Candidates: 11 crystals of space group Cmmm. Target formation energy: -0.5451 eV/atom, within 0.0900 eV/atom. Method: PBEsol in VASP 6.6.1, one candidate at a time. Earlier calculations give the mean nearest-neighbour distance of each candidate:

```
candidate   mean nearest-neighbour distance (Å)
W2S3O3                                    2.063
HfSiSn2O8                                 1.915
TaCo2Mo                                   2.624
BaPt3O6                                   2.057
ZnAu3                                     2.811
Zn2GeO4                                   1.893
MnNi2Pt                                   2.570
SrFe2O3                                   2.018
BaSrPd4As4                                2.703
NbV3O8                                    1.932
GdCoNi4                                   2.450
```

Among crystals of space group Cmmm, a larger mean nearest-neighbour distance mostly goes with a higher formation energy. Earlier results show this. The choice of candidate follows it. The first candidate is TaCo2Mo. Its formation energy comes out at -0.0591 eV/atom. The value lies above the target. A candidate with a smaller mean nearest-neighbour distance is needed. GdCoNi4, at 2.450 Å, gives -0.2520 eV/atom. The result is too high. Next is W2S3O3, with a smaller mean nearest-neighbour distance (2.063 Å). It gives -1.0874 eV/atom. The target of -0.5451 eV/atom was not reached. The results point to a mean nearest-neighbour distance between 2.063 Å and 2.450 Å for the wanted crystal. This follows from the rule that guided the search. No untried candidate has a mean nearest-neighbour distance in that window. The best result was -0.2520 eV/atom, for GdCoNi4.